# Selecting from crystals that contain calcium by mean nearest-neighbour distance

This search looks through 12 crystals that contain calcium for a mean nearest-neighbour distance of 2.441 Å, within 0.030 Å. I ran PBE+D3 calculations in CP2K for one candidate after another.

For every candidate, the mean atomic mass was known beforehand. It is listed below.

```
candidate	mean atomic mass (u)
CaAlSiH (P3m1)	24.0
CaMgCl4 (C2/m)	34.4
Ca3PbO (Pm-3m)	68.7
Ca2N (R-3m)	31.4
Ca2Mg2As2IBr (Pmm2)	60.7
CaCdCl4 (C2/m)	49.0
Ca2PbO4 (Pbam)	50.2
CaCl2 (fluorite)	37.0
Ca2OF2 (Cmmm)	26.8
CaMg2Sb2 (P-3m1)	66.4
Ca2ZnBi2 (Ibam)	112.7
Ca4BiAs (I4mm)	74.0
```

Earlier results for crystals that contain calcium show that those with a higher mean atomic mass mostly have a larger mean nearest-neighbour distance. I use this to guide the choice.

Starting candidate: CaMg2Sb2, result 2.934 Å. The result is above the target. Next came CaAlSiH, with a lower mean atomic mass of 24.0 u, which gave 2.084 Å. A straight line through the last two results puts the target at a mean atomic mass of about 41.8 u. Of the remaining candidates, CaCl2 comes nearest (37.0 u), and it gave 2.909 Å. Linear estimate: mean atomic mass of about 29.6 u. Nearest remaining candidate: Ca2N, 31.4 u. Result: 2.430 Å. That matches the target of 2.441 Å within the tolerance, so this is the crystal I was after.